Screening crystals of space group P-3m1 that contain antimony for a target elastic constant C44

Aim: find which of 8 crystals of space group P-3m1 that contain antimony has an elastic constant C44 of 15.1 GPa, within 0.7 GPa. The elastic constant C44 is calculated with PBEsol in Quantum ESPRESSO 7.5, one candidate at a time.

Known values of formation energy from earlier calculations are given in the table for each candidate.

| candidate | formation energy (eV/atom) |
|---|---|
| BaSn2Sb2 | -0.37 |
| BaCa2Sb2 | -1.07 |
| CaCd2Sb2 | -0.46 |
| SrCa2Sb2 | -1.04 |
| CaMg2Sb2 | -0.73 |
| BaMg2Sb2 | -0.79 |
| NaLi2LaSb2 | -0.84 |
| SrCd2Sb2 | -0.50 |

Earlier results for crystals of space group P-3m1 that contain antimony show a trend. Those with a higher formation energy mostly have a lower elastic constant C44. This guides the choice of candidates.

The search starts with SrCa2Sb2. Result: 25.7 GPa. Above the target. Next candidate: CaMg2Sb2, with a higher formation energy of -0.73 eV/atom. Result: 30.0 GPa. CaMg2Sb2 moved the value away from the target, against the rule of thumb. The formation energy alone does not decide the result. The search continues. Since the result is too high, BaSn2Sb2, whose formation energy is higher at -0.37 eV/atom, was calculated next, giving 11.5 GPa. A straight line through the last two results puts the target at a formation energy of about -0.44 eV/atom. Of the candidates left, CaCd2Sb2 comes nearest with -0.46 eV/atom, and it gives 14.7 GPa. The result is within the tolerance. This crystal is the answer. The search took four runs.